For SiO2 (P3_221), the strain normal to the plane depends on the biaxial strain in the (11-20) plane. Runs with PET-MAD-S 1.6 in UPET are used to find where it equals -0.381 %, within 0.050 %. Runs are possible at -1.5, -0.75, +0.75 and +1.5 % and at no other setting.

Starting at +0.75 %, we obtain -0.213 %.

The value so far is too high. It is known that a crystal that is stretched in a plane usually gets thinner across it. The next setting is therefore +1.5 %, on the side this points to. It gives -0.397 %.

This lies within the tolerance. The search ends here.

Interpolation puts the setting for exactly -0.381 % at about +1.435 %.